## A search among crystals of space group I-4m2 for a chosen effective hole mass

Using r2SCAN in the unnamed plane-wave code, I calculated the effective hole mass for one candidate at a time, to find which of 10 crystals of space group I-4m2 reaches 0.45 mₑ within 0.01 mₑ.

From earlier calculations, the band gap of every candidate is already known. The values are as follows.

```
candidate    band gap (eV)
Al2CuAsTe2           1.189
Al5As2P3             1.783
Mg2Zn2CdS5           2.644
Mg2Zn2CdTe5          1.889
AlGa4As3P2           1.715
Zn5TeS4              1.546
MgZn4S5              2.890
Mg2Zn3SeS4           2.962
Si4GeC5              1.718
Mg2Zn2CdSe5          1.985
```

Among crystals of space group I-4m2, a larger band gap has mostly gone together with a larger effective hole mass in earlier results, and this guided the search. Starting with Mg2Zn2CdTe5, I obtained an effective hole mass of 0.35 mₑ. The result being too low, the next candidate was Mg2Zn2CdS5, which has a larger band gap (2.644 eV). It gave 0.64 mₑ. The last two results, taken on a straight line, point to a band gap of about 2.149 eV. With 1.985 eV, Mg2Zn2CdSe5 comes nearest of the remaining candidates, and its result was 0.45 mₑ. That result identifies the crystal I was looking for, and no further candidates were examined.